This search covers 11 sheets that contain sulfur, and the aim is an interlayer binding energy of 0.19 J/m² within 0.01 J/m². Candidates are calculated one by one with rev-vdW-DF2 in VASP 6.6.1.

For each candidate, the layer spacing is already known from earlier calculations:

\begin{tabular}{lrr}
\hline
candidate & form & layer spacing (Å) \\
\hline
WS2 & parallel, S over a hollow & 6.208 \\
GeBiSbS4 & turned 180°, S over Ge & 12.859 \\
GeSb2S4 & parallel, S over a deeper S & 12.713 \\
GeSb2Te3S & turned 180°, Te over Te & 14.527 \\
MgSiS3 & parallel, S over Si & 9.015 \\
Bi2S3 & turned 180°, S over Bi & 9.369 \\
NiSO & turned 180°, O over O & 4.452 \\
TaS2 & parallel, S over Ta & 6.046 \\
NbS2 & parallel, S over S & 6.497 \\
Ge2Sb2S5 & turned 180°, S over a deeper S & 15.526 \\
WTeS & turned 180°, S over W & 6.634 \\
\hline
\end{tabular}

For sheets that contain sulfur, earlier results point to a link: a larger layer spacing usually comes with a lower interlayer binding energy. The search uses this as a guide.

The search opens with MgSiS3, which gives 0.43 J/m². Too high. Next comes GeSb2Te3S, whose layer spacing is larger, at 14.527 Å, and its result is 0.20 J/m². With this result, the crystal sought has been found.